**A target density of states near the Fermi level among crystals that contain ruthenium**

Among 14 crystals that contain ruthenium, we look for one with a density of states near the Fermi level of 0.49 states/eV per atom, to within 0.04 states/eV per atom. Each candidate is calculated in turn, with PBE in GPAW. The table lists the mean nearest-neighbour distance of each candidate, as known from earlier calculations.

```json
[
  {"candidate": "Ru2Mo", "structure": "cubic Laves", "mean nearest-neighbour distance (Å)": 2.658},
  {"candidate": "TiAgRu2", "structure": "Heusler", "mean nearest-neighbour distance (Å)": 2.699},
  {"candidate": "GaRu3", "structure": "P6_3/mmc", "mean nearest-neighbour distance (Å)": 2.671},
  {"candidate": "NbRuN2", "structure": "P3m1", "mean nearest-neighbour distance (Å)": 1.984},
  {"candidate": "RuW", "structure": "P4/mmm", "mean nearest-neighbour distance (Å)": 2.752},
  {"candidate": "CoRuB", "structure": "Fmmm", "mean nearest-neighbour distance (Å)": 2.229},
  {"candidate": "ZrRu3Si2Ge2", "structure": "Pm", "mean nearest-neighbour distance (Å)": 2.486},
  {"candidate": "Al2RhRu", "structure": "Heusler", "mean nearest-neighbour distance (Å)": 2.602},
  {"candidate": "GaNi2Ru", "structure": "Heusler", "mean nearest-neighbour distance (Å)": 2.537},
  {"candidate": "MnRu3", "structure": "Pmmm", "mean nearest-neighbour distance (Å)": 2.624},
  {"candidate": "Co2RuSi6", "structure": "Immm", "mean nearest-neighbour distance (Å)": 2.344},
  {"candidate": "AlNiRuW", "structure": "F-43m", "mean nearest-neighbour distance (Å)": 2.608},
  {"candidate": "Ni2RuSi6", "structure": "P-3m1", "mean nearest-neighbour distance (Å)": 2.375},
  {"candidate": "Ru5Mo", "structure": "P-6m2", "mean nearest-neighbour distance (Å)": 2.671}
]
```

Among crystals that contain ruthenium, a larger mean nearest-neighbour distance mostly goes with a higher density of states near the Fermi level, according to earlier results. That helps us pick the next candidate. Starting with Ni2RuSi6, we get 0.27 states/eV per atom. Below the target, so we choose ZrRu3Si2Ge2, whose mean nearest-neighbour distance of 2.486 Å is larger, and obtain 0.47 states/eV per atom. So this is the crystal we wanted, and the search ends here.